The formation energy of crystals that contain sodium: picking a crystal that meets a target

We are looking for a formation energy of -1.484 eV/atom, within 0.090 eV/atom, among 10 crystals that contain sodium. The formation energy is calculated for one crystal at a time, with PBE in CP2K.

Earlier calculations give the volume per atom for each candidate, as listed here.

```
candidate    structure  volume per atom (Å³)
K2Na2Pb2PN3       Fmm2                  24.2
BaNaCuO2          C2/c                  18.6
NaLiSn4As4        P2/m                  26.1
Na3YCl6            R-3                  27.7
NaInPCl          P-6m2                  31.4
NaS          CsCl type                  20.1
Na2TaNbO6        Fm-3m                  12.5
Na2ZrAlBO6         R3m                  13.4
Na5ICl4         P4/mmm                  26.5
NaPb         CsCl type                  29.5
```

Earlier results for crystals that contain sodium show that those with a larger volume per atom mostly have a higher formation energy. We use this to guide the choice. We start with K2Na2Pb2PN3, which gives 0.392 eV/atom. Too high a result points to a smaller volume per atom, and Na2ZrAlBO6, at 13.4 Å³, is calculated next, yielding -2.486 eV/atom. Using a linear estimate through the last two points, we aim for a volume per atom of about 17.2 Å³. That leads us to BaNaCuO2, with 18.6 Å³, and the result is -1.517 eV/atom. So this crystal is the one we were looking for.